### Finding a crystal with a chosen ionisation energy among films with (100) faces

We have 11 films with (100) faces and want the one whose ionisation energy is 5.64 eV, give or take 0.03 eV. Each candidate is calculated separately with PBE+D3(BJ) in CP2K 2026.2. The crystal structures were relaxed beforehand with PBE, not with the method used for these values.

Earlier calculations give the following band gaps for the candidates:

```
candidate          crystal structure                    film  band gap (eV)
Cu2GeSe3(100)                   Imm2                   4.0 Å          0.654
Cs2SeC2SN2(100)                    –  8 Å, Se at the surface          3.804
ZnSnN2(100)                   Pca2_1                   8.9 Å          0.170
Ag2IBr(100)                   P4/nmm                   4.3 Å          2.045
Mg2ZnO3(100)                    C2/m                   6.4 Å          2.281
Al2In3Sb3As2(100)               Imm2                   4.4 Å          1.046
GaInN2(100)                   Pmn2_1                   5.1 Å          0.557
Zn5TeSe2S2(100)                I-4m2                   6.1 Å          1.468
ZnGeN2(100)                   Pna2_1                   5.5 Å          1.482
Al5P4N(100)                     Imm2                   3.7 Å          2.156
Al2GaAsN2(100)                  P2_1                  15.5 Å          1.638
```

For films with (100) faces, previous results suggest that the band gap and the ionisation energy tend to rise together. So a candidate with a larger band gap is likely to have a higher ionisation energy as well.

For Ag2IBr(100), the first one tried, the ionisation energy is 5.69 eV. That is too high, so the next candidate should have a smaller band gap: ZnGeN2(100), with 1.482 eV. It gives 5.66 eV. So this crystal is the one, found after two runs.